## Search for a target band gap among crystals that contain sulfur

Among 8 crystals that contain sulfur, the one with a band gap of 1.40 eV, within 0.10 eV, is sought. Candidates are calculated one after another with HSE06, using VASP 6.6.1. The structures used here had been relaxed previously with a separate method, r2SCAN.

The candidates and their known mean atomic mass are listed below.

```
candidate         mean atomic mass (u)
In2TeS (P4/mmm)                   97.3
CdPbTeS (R3m)                    119.8
Cu3AsS4 (I-42m)                   49.2
Mg2SeS (P3m1)                     39.9
Zn2AlAgSe3S (Cm)                  66.8
K3AsS4 (I-42m)                    40.1
Hg3Se2S (P-3m1)                  132.0
NiWS4 (P2/c)                      61.8
```

Among crystals that contain sulfur, earlier calculations indicate that those with a higher mean atomic mass generally have a smaller band gap, and the selection was made on this basis.

1. The first calculation, for Hg3Se2S, yields a band gap of 0.00 eV.
2. To raise the result, a candidate with a lower mean atomic mass is selected: In2TeS (97.3 u), giving 0.00 eV.
3. Since the result is too low, Zn2AlAgSe3S is chosen next for its lower mean atomic mass of 66.8 u. Its calculated value is 2.43 eV.

The search ended without a result. On the evidence of the computed values and the rule that guided the selection, the sought crystal would have a mean atomic mass between 66.8 u and 97.3 u, but none of the remaining untried candidates falls within that range. The closest value obtained was that of Zn2AlAgSe3S, at 2.43 eV.